Among 13 point defects in crystals that contain aluminium, I searched for the one whose maximum gap near the Fermi level is 2.42 eV, with a tolerance of 0.10 eV. I calculated the maximum gap near the Fermi level for each candidate in turn using PBEsol in Quantum ESPRESSO 7.5.

I started from earlier calculations of the distance to the site's neighbours, which I collected for all candidates in this table:

```
candidate,crystal structure,defect,mean distance to neighbours (Å)
La2ScAlO6,R-3,"Zn-doped, cell of 40 atoms",2.01
GaAlN2,P-4m2,"O-doped, cell of 32 atoms",1.99
AlGaIn3P5,Imm2,20% Se,2.65
AlIn3N4,P-43m,"Zn-doped, cell of 32 atoms",2.04
TaAlO4,Cmmm,"Hf-doped, cell of 24 atoms",2.06
Al3B4N7,R3m,4.76% C,1.54
AlCuO2,R-3m,"Si-doped, cell of 28 atoms",1.81
NaAlH2CO5,Imma,"N-doped, cell of 40 atoms",1.30
ScAlGa2N4,P-42m,25% C,2.03
Al5GaN6,R3,16.7% C,1.97
Al2BAsP2,I-4m2,"Ge-doped, cell of 30 atoms",2.49
ScAlIn2O6,R3,25% Ge,2.15
Al2Ga2InN5,Cm,20% C,2.02
```

Among point defects in crystals that contain aluminium, a larger distance to the site's neighbours mostly goes with a smaller maximum gap near the Fermi level, according to earlier results. This helped me decide which candidate to try.

The first candidate I calculated was N-doped NaAlH2CO5, and its maximum gap near the Fermi level came out as 3.83 eV. Because the result was too high, I looked for a larger distance to the site's neighbours and chose Si-doped AlCuO2 at 1.81 Å. I got 1.49 eV. Using the last two results for a linear estimate, I expected the target at a distance to the site's neighbours of about 1.61 Å. Among the remaining crystals, Al3B4N7 with 4.76% C with 1.54 Å was the nearest, and its result was 2.52 eV. This crystal matches the target of 2.42 eV within the tolerance, which ended my search.